Using PET-MAD-S 1.6 in UPET, we calculate the formation energy of 13 crystals that contain niobium one after the other until one of them comes within 0.0400 eV/atom of 0.2407 eV/atom.

We start from results that are already available. Earlier calculations give the following values of mean nearest-neighbour distance for the candidates.

```
candidate	mean nearest-neighbour distance (Å)
Nb2W3 (Fmmm)	2.7546
NbW6 (Fmmm)	2.7416
TaNbSe8 (P422)	2.5714
Ti3Ta2NbC6 (P3m1)	2.1945
Ti2NbAl3 (P-3m1)	2.6591
Nb3Ir (Pm-3n)	2.6514
HfTa2NbSi4 (Pmm2)	2.6256
NbCu (I4_1/amd)	2.6392
Nb2AsP (P1)	2.5516
TaNb2P3 (P3m1)	2.4276
NbAl5 (P-3m1)	2.8068
Ta3Nb3AsP5 (Cm)	2.5346
HfTa4NbC6 (P3m1)	2.2373
```

Among crystals that contain niobium, a larger mean nearest-neighbour distance mostly goes with a higher formation energy, according to earlier results. This guided which candidate to try next.

The search begins with TaNb2P3. Its formation energy is -0.2190 eV/atom.

Too low, so we move to a larger mean nearest-neighbour distance. The candidate NbCu has 2.6392 Å and gives 0.2536 eV/atom.

That matches the target of 0.2407 eV/atom, and the search stops after two runs.